The question is which of 9 crystals with the antifluorite structure has a band gap of 3.2 eV, within 0.1 eV. The band gap is calculated with WC in Elk 10.4.9, one candidate at a time. All calculations start from geometries that had been relaxed with PBEsol. The candidates are listed below together with their known mean atomic masses.

```
candidate  mean atomic mass (u)
Li2S                       15.3
Li2O                       10.0
Ca2Si                      36.1
Ti2Co                      51.6
Fe2Ni                      56.8
Al2Pt                      83.0
Rb2S                       67.7
Sr2Si                      67.8
Ti2Pt                      96.9
```

In earlier results for crystals with the antifluorite structure, the band gap mostly falls as the mean atomic mass rises, and this relation guided which candidate came next.

For Al2Pt, the first crystal calculated, the band gap is 0.0 eV. Since the value falls short of the target, the next candidate is Ca2Si, whose mean atomic mass is lower at 36.1 u. Its result is 0.5 eV. The result lies below the target, and the search moves to a lower mean atomic mass. For Li2O (10.0 u) the calculation yields 4.9 eV. A straight line through the last two results puts the target at a mean atomic mass of about 20.1 u. Of the remaining candidates, Li2S comes closest with 15.3 u, and it gives 3.2 eV. This crystal is therefore the one that was sought, and the search ended there.